Finding which of the 10 films that contain aluminium has an electron affinity of 3.154 eV, within 0.070 eV, meant calculating the candidates one after the other, which I did with optB88-vdW in CP2K. Before these calculations, the structures were relaxed with PBEsol. From earlier calculations, the band gap of each candidate is already known, as the table below shows.

<table>
<tr><th>candidate</th><th>crystal structure</th><th>film</th><th>band gap (eV)</th></tr>
<tr><td>TaAlSeO3(001)</td><td>–</td><td>10 Å, Se at the surface</td><td>1.233</td></tr>
<tr><td>AlInSbAs(11-20)</td><td>R3m</td><td>6.5 Å</td><td>0.164</td></tr>
<tr><td>AlInO3(10-10)</td><td>P6_3/mmc</td><td>5.6 Å</td><td>1.547</td></tr>
<tr><td>Al2O3(010)</td><td>Pbcn</td><td>7.2 Å</td><td>2.421</td></tr>
<tr><td>Al3GaB2N6(10-10)</td><td>–</td><td>9 Å, B at the surface</td><td>3.354</td></tr>
<tr><td>AlGa4As3P2(11-20)</td><td>R3m</td><td>3.9 Å</td><td>1.718</td></tr>
<tr><td>AlBN2(010)</td><td>Cm</td><td>5.4 Å</td><td>2.134</td></tr>
<tr><td>Sc2Al3B5N10(11-20)</td><td>–</td><td>7 Å, Sc at the surface</td><td>1.914</td></tr>
<tr><td>Al2GaP3(11-20)</td><td>P3m1</td><td>7.7 Å</td><td>1.429</td></tr>
<tr><td>Al3Ga2B5N10(11-20)</td><td>–</td><td>7 Å, Ga at the surface</td><td>2.007</td></tr>
</table>

The choice was guided by earlier results for films that contain aluminium, where those with a larger band gap mostly have a smaller electron affinity.

I started with Al3Ga2B5N10(11-20), whose electron affinity came out at 3.462 eV. To bring the value down, the next candidate needed a larger band gap, so I took Al2O3(010) (2.421 eV), which gave 4.266 eV. Contrary to the rule of thumb, Al2O3(010) took the value further from the target, which shows that the band gap does not decide everything. The search went on nonetheless. Since the result was above the target, I moved to Al3GaB2N6(10-10), with a larger band gap of 3.354 eV, and got 3.147 eV. That matches 3.154 eV, so this crystal is the one the search was after.